Calculations with PBE in GPAW search 12 crystals that contain selenium for a minimum direct gap of 0.429 eV, within 0.060 eV. One candidate is calculated at a time. The crystal structures had been relaxed with PBEsol before these calculations. The table lists the candidates with their known mean atomic mass.

```
candidate             mean atomic mass (u)
Zn4Te3Se (P-43m)                     90.41
MgCd2SeS2 (P3m1)                     65.37
Mg4TeSe3 (P3m1)                      57.72
InAgSeS (Cc)                         83.43
Ga4SeS3 (Pm)                         56.76
HfAg4Se2S2 (P-42_1m)                 92.45
In2Se3 (P6_1)                        93.31
ScInSe3 (P6_3/mmc)                   79.34
ZnCdCu4Si2Se8 (Pm)                   69.99
Pb2TeSe (Pmc2_1)                    155.24
SiSnSe2S2 (C2)                       61.48
KY3TeSeS3 (P-6)                      67.62
```

In crystals that contain selenium, the mean atomic mass and the minimum direct gap mostly move in opposite directions, as earlier results show. Those with a higher mean atomic mass thus tend to have a smaller minimum direct gap. This guided the search. First, ScInSe3 is tried. It gives a minimum direct gap of 0.203 eV. This falls short of the target. KY3TeSeS3 is chosen next, since its mean atomic mass of 67.62 u is lower. The result is 1.110 eV. By a linear estimate, the target lies at a mean atomic mass of about 76.42 u. The nearest candidate left is ZnCdCu4Si2Se8 (69.99 u). It gives 0.483 eV. The crystal meets the condition. The search took three runs.